Question: which of 9 crystals that contain tantalum reaches a mean nearest-neighbour distance of 2.3113 Å, within 0.0200 Å? I compute candidates one by one using PET-MAD-S 1.6 in UPET. Below, I list the known mean atomic mass of every candidate.

```
candidate    structure  mean atomic mass (u)
TaW2Mo2             Cm                   148
Ti2TaSi3C6        P3m1                    36
Ta3NbGe2Se2         C2                   117
ZrTaSi2           Cmmm                    82
Ti3TaAl2N2        P3m1                    51
TaNb4N5           Amm2                    62
Ti3TaSi2Ge2       Pmmm                    66
Ta2GeSe           Imm2                   128
Zr4Ta3N7          C2/m                    72
```

I rely on a trend from earlier results for crystals that contain tantalum: those whose mean atomic mass is higher mostly have a mean nearest-neighbour distance that is larger.

Starting with Ti2TaSi3C6, I obtain 1.9487 Å. That is too low, so I turn to a crystal with a higher mean atomic mass: ZrTaSi2, at 82 u. It gives 2.6175 Å. A linear estimate places the target at about 61 u in mean atomic mass. Among the remaining crystals, TaNb4N5 (62 u) is nearest. Its result is 2.2256 Å. The linear estimate from the last two runs is a mean atomic mass near 66 u. The closest remaining candidate is Ti3TaSi2Ge2, at 66 u. It gives 2.6045 Å. The search closes without a hit. Aiming at 2.3113 Å, I expected the wanted mean atomic mass to fall between 62 u and 66 u, following the results so far and the search rule. No candidate left untried falls in that range. My closest result was 2.2256 Å, for TaNb4N5.